Target: a maximum zone-centre phonon frequency without LO shift of 852.96 cm⁻¹, within 30.00 cm⁻¹. Candidates: 13 crystals of space group Cmcm. Each is calculated in turn with r2SCAN in VASP.

Earlier calculations give the mean nearest-neighbour distance for every candidate. The table lists them.

| candidate | mean nearest-neighbour distance (Å) |
|---|---|
| VAlO4 | 1.739 |
| CdSO4 | 1.606 |
| VB | 2.007 |
| MgHf | 2.899 |
| MoB | 2.083 |
| CsAuSe | 2.843 |
| Si | 2.340 |
| K2PdAs2 | 2.821 |
| VInO4 | 1.781 |
| CaTeO4 | 1.903 |
| MoSi2 | 2.580 |
| MgAg | 2.823 |
| VGaO4 | 1.752 |

Among crystals of space group Cmcm, a larger mean nearest-neighbour distance mostly goes with a lower maximum zone-centre phonon frequency without LO shift. Earlier results show this. The search uses it as a guide. Run 1: CdSO4. Result: 1199.01 cm⁻¹. The last result is too high. A crystal with a larger mean nearest-neighbour distance is next. This is VB, with a mean nearest-neighbour distance of 2.007 Å. It gives 792.43 cm⁻¹. The last two results define a straight line. It reaches the target near a mean nearest-neighbour distance of 1.947 Å. CaTeO4 is the nearest candidate left, at 1.903 Å. It gives 851.70 cm⁻¹. Its value meets the target of 852.96 cm⁻¹ within the tolerance. The search stops with this crystal.